We calculate the density of GaIn (Aem2) with PBE in VASP at several values of the strain along [001] under uniaxial stress, and stop when it reaches 6.081 g/cm³ within 0.004 g/cm³. We restrict the search to -1.2, 0, +1.2 and +2.4 %, since the setup allows runs at these settings only.

We begin with a run at +1.2 %, which gives 6.014 g/cm³. The result so far is too low. Since stretching a crystal usually lowers its density, the search moves to −1.2 %, which gives 6.083 g/cm³. This is within the tolerance, so the search ends.